# Selection of a crystal by effective electron mass from crystals that contain arsenic

The aim was to find which of 8 crystals that contain arsenic had an effective electron mass of 0.09 mₑ, within 0.01 mₑ. The effective electron mass was calculated for one candidate at a time with r2SCAN in GPAW 26.7.0.

The minimum direct gap of each candidate was known from earlier calculations and is listed below.

```
candidate    structure  minimum direct gap (eV)
Al2GaSbAs2       I-4m2                     1.42
B3Sb2As           Imm2                     1.47
Al2Ga2InAs5         Cm                     1.31
Al4GaInAs6        C222                     1.74
K4ZnAs2           R-3m                     1.21
Ga4As3P             Cm                     1.24
AlInAs2          P-4m2                     1.20
Na3AsSe3           R3c                     2.18
```

Earlier data on crystals that contain arsenic linked a larger minimum direct gap with a larger effective electron mass in most cases. This relation, limited to crystals that contain arsenic, directed the search. For Al4GaInAs6, the first candidate, the result was 0.12 mₑ. Since the value exceeded the target, Al2GaSbAs2 was chosen for its smaller minimum direct gap of 1.42 eV. Its result was 0.19 mₑ. For Al2GaSbAs2, the value went the wrong way despite the rule of thumb. The minimum direct gap alone did not decide the outcome, and the search went on. Since the value exceeded the target, Al2Ga2InAs5 was chosen for its smaller minimum direct gap of 1.31 eV. Its result was 0.08 mₑ. With this result inside the tolerance, the crystal was identified and no further candidates were examined. The search used three runs.